**Search over biaxial strain in the (0001) plane for a target strain normal to the plane in MoTeSe (P-6m2)**

This section describes a search for the biaxial strain in the (0001) plane that brings the strain normal to the plane of MoTeSe (P-6m2) to -0.662 %, within a tolerance of 0.100 %. All runs used rev-vdW-DF2 in VASP. Runs could be performed only at -2.4, -1.2, +1.2 and +2.4 %.

We started at +2.4 %, which gives -1.196 %. At this point the value is too low. It is known that a crystal that is stretched in a plane usually gets thinner across it. Following this, we chose +1.2 %, which gives -0.606 %. That result lies within the tolerance, so the search stops after two runs. Interpolation between the runs suggests that the value equals -0.662 % at about +1.31 %.